My aim was to find the pressure for which the lattice parameter a of NaNO3 (R-3c) comes to 5.11 Å with an accuracy of 0.01 Å. I did this with PBEsol in VASP 6.6.1. Runs were possible only at 0, 2.5, 5 and 7.5 GPa, so I had to choose from these values.

I began with a run at 7.5 GPa, which gave 4.98 Å. Because pressure usually shortens the lattice parameters, and my value was too low, I tried 2.5 GPa next and obtained 5.05 Å. Using the last two runs for a linear estimate, I expected the target at roughly -1.8 GPa. At 0 GPa, the closest setting I had, the result was 5.11 Å. Since this lies within the tolerance, I took it as the final result and stopped.

The runs I made, listed in the same order as I did them, are shown in this table.

| pressure (GPa) | a (Å) |
|---|---|
| 7.5 | 4.98 |
| 2.5 | 5.05 |
| 0 | 5.11 |